**Which biaxial strain in the (111) plane gives CdTe (zinc blende) the minimum direct gap we want?**

At which biaxial strain in the (111) plane does the minimum direct gap of CdTe (zinc blende) reach 0.610 eV, within 0.009 eV? I answer this with PBEsol calculations in GPAW. For this exercise, runs are possible at 0, +0.75, +1.5 and +2.25 % only.

I begin with 0 %, which yields 0.675 eV. My first run already used a setting at one end of the range, and its value came out too high. That leaves only settings on one side, so I try +1.5 % next. It gives 0.542 eV. The linear estimate from the last two runs is about +0.73 %. I use +0.75 %, the nearest available setting, which gives 0.604 eV. The result lies within the tolerance, so I am done after three runs.